Target: an in-plane stress of −1.267 GPa ± 0.300 GPa for HfPdSe4 (P2/m). Parameter varied: biaxial strain in the (100) plane. Method: rev-vdW-DF2, CP2K 2026.2. The available settings are limited to -3, -1.5, +1.5 and +3 %, and each run uses one of these.

The first run is made at −3 % and gives −2.860 GPa. The current result is too low. It is known that more stretching needs more tensile stress, so the search moves to −1.5 %, where the value is −1.428 GPa. This meets the target of −1.267 GPa within the tolerance, and the search stops here.